Among 10 gallium-doped crystals that contain oxygen, we search for one whose change in volume per atom is −2.138 % within 0.100 %. The candidates are calculated one by one with PBE, using Quantum ESPRESSO 7.5. The candidates and their distance to the site's neighbours, as known from earlier calculations, are these:

| candidate | crystal structure | defect | mean distance to neighbours (Å) |
|---|---|---|---|
| HfTiGe2O8 | I-4m2 | Ga-doped, cell of 24 atoms | 1.8573 |
| In2O3 | R-3c | Ga-doped, cell of 30 atoms | 2.0780 |
| Na2PtO3 | Fddd | Ga-doped, cell of 24 atoms | 2.0732 |
| Hf2SiSnO8 | I-4m2 | Ga-doped, cell of 48 atoms | 1.8467 |
| Si2N2O | Cmc2_1 | Ga-doped, cell of 30 atoms | 1.8859 |
| MgZn4CdO6 | P3m1 | Ga-doped, cell of 36 atoms | 1.9116 |
| HfGe2SnO8 | I-4 | Ga-doped, cell of 48 atoms | 1.8877 |
| MgCdC2O6 | R-3 | Ga-doped, cell of 40 atoms | 2.0343 |
| MgZn4O5 | Cm | Ga-doped, cell of 30 atoms | 1.9075 |
| SiO2 | P4_12_12 | Ga-doped, cell of 24 atoms | 1.8358 |

In gallium-doped crystals that contain oxygen, as earlier results show, the change in volume per atom mostly decreases as the distance to the site's neighbours becomes larger. This served as our guide in the search.

The first candidate is Ga-doped MgZn4O5, and its change in volume per atom comes out as 0.753 %. The result is above the target. We therefore pick Ga-doped Na2PtO3, whose distance to the site's neighbours is larger at 2.0732 Å, and obtain −0.744 %. To bring the value down, we take Ga-doped In2O3, which has a larger distance to the site's neighbours (2.0780 Å). This gives −2.148 %. This is within the tolerance of the target value, so this crystal is the one we wanted and no further candidates need to be checked.